# Finding the pressure that gives CF4 (C2/c) a target lattice parameter b

We want the lattice parameter b of CF4 (C2/c) to come to 3.9376 Å, give or take 0.0200 Å, and we look for the pressure that does this. Each run is an rVV10 calculation in the unnamed code. Keep in mind that runs are possible only at 0, 1, 2, 3 and 4 GPa.

The starting run at 2 GPa comes out at 3.9940 Å. The value so far is too high. Since pressure usually shortens the lattice parameters, the next run uses 3 GPa, which gives 3.9364 Å. With this, we are within the tolerance of the target, and no further runs are needed.